## Which of the crystals of space group C2/m has the required transverse speed of sound?

Which of 11 crystals of space group C2/m has a transverse speed of sound of 1.70 km/s, to within 0.10 km/s? The transverse speed of sound is calculated with SevenNet-0 in SevenNet 0.13.0, one candidate at a time.

The table below gives the mean nearest-neighbour distance of each candidate, taken from earlier calculations.

```
candidate  mean nearest-neighbour distance (Å)
SiGeSn2O8                                 1.88
Co2CuRu                                   2.52
Cs2AgAuO2                                 2.38
GaInSb2                                   2.90
NbRe2Mo                                   2.73
Fe3CoNi2                                  2.50
ZrHf5N6                                   2.25
ZrSi2GeO8                                 1.84
Al4SnO8                                   1.84
LuNiAg2O4                                 2.08
Al5Co2Rh3                                 2.52
```

Among crystals of space group C2/m, a larger mean nearest-neighbour distance has mostly gone with a lower transverse speed of sound in earlier results, and this guides which candidate to try.

Take ZrHf5N6 first. Its calculated transverse speed of sound is 2.72 km/s. To bring the value down, we move to Co2CuRu, whose mean nearest-neighbour distance of 2.52 Å is larger. Its result is 1.88 km/s. The result is above the target. The next candidate should have a larger mean nearest-neighbour distance, and NbRe2Mo, at 2.73 Å, gives 1.69 km/s. That matches the target of 1.70 km/s, so this crystal is the one sought.